Among 14 crystals of the WC type, a crystal with a density of 14.63 g/cm³ is sought, within a tolerance of 0.50 g/cm³. Each candidate is calculated in turn, with PBE in the unnamed code.

For all candidates, the mean atomic mass is available in advance. The values are as follows.

```
candidate  mean atomic mass (u)
TiC                          30
RbPd                         96
VCd                          82
CsB                          72
ScPb                        126
MgSe                         52
YN                           51
MgS                          28
InOs                        153
NbSb                        107
BeS                          21
BeB                          10
OsH                          96
MgO                          20
```

Earlier results for crystals of the WC type show that those with a higher mean atomic mass mostly have a higher density. This trend guides the choice of candidates here.

The search began with BeB. Its density came out as 2.14 g/cm³.

Too low. Following the rule of thumb, ScPb was chosen next for its higher mean atomic mass of 126 u, and it gave 8.15 g/cm³.

The result falls short of the target. The next candidate is therefore InOs, whose mean atomic mass is higher at 153 u. Its result was 14.57 g/cm³.

This identifies the crystal in question, and no further candidates were examined.